Screening crystals of space group Cmmm for a given minimum direct gap

This section describes a search among 11 crystals of space group Cmmm for a minimum direct gap of 3.51 eV, within a tolerance of 0.10 eV. Each candidate was calculated in turn with G0W0@PBE as implemented in VASP. All structures were taken from an earlier relaxation with LDA.

We list below the mean atomic mass of all candidates, which is known beforehand.

| candidate | mean atomic mass (u) |
|---|---|
| BaZr2PbO6 | 62.30 |
| Sc3AlN4 | 27.23 |
| Sc3InN4 | 38.21 |
| ZrSnO4 | 45.66 |
| Ta2O5 | 63.13 |
| TiSiO4 | 23.32 |
| NbAlO4 | 30.65 |
| HfGeO4 | 52.52 |
| ZrTi3O8 | 30.23 |
| HfSnO4 | 60.20 |
| Sc3GaN4 | 32.58 |

In earlier results for crystals of space group Cmmm, the mean atomic mass and the minimum direct gap mostly rise together, so that a higher mean atomic mass goes with a larger minimum direct gap. We use this to pick candidates.

A first calculation for Sc3GaN4 gives 1.31 eV. Since the result is too low, we moved to a higher mean atomic mass and calculated HfSnO4 (60.20 u), obtaining 4.18 eV. A linear estimate from the last two results places the target near a mean atomic mass of 53.75 u. The closest remaining candidate is HfGeO4, at 52.52 u, which gives 3.52 eV. The target of 3.51 eV is met by HfGeO4, with 3.52 eV. The search needed three runs.